The share of Co replaced by Ni is sought at which the density of states near the Fermi level of GdCo5 (P6/mmm) comes to 1.17 states/eV per atom, to within 0.01 states/eV per atom. Runs use PBEsol with FLEUR MaX-R8.1. Calculations are available only at 0, 40, 60, 80 and 100 %.

Starting at 100 %, the run gives 1.14 states/eV per atom. Because the first run, at the end of the range, gave too low a value, all remaining candidates lie on one side. The next is 80 %, with a result of 1.17 states/eV per atom. This satisfies the tolerance. No more settings are tried.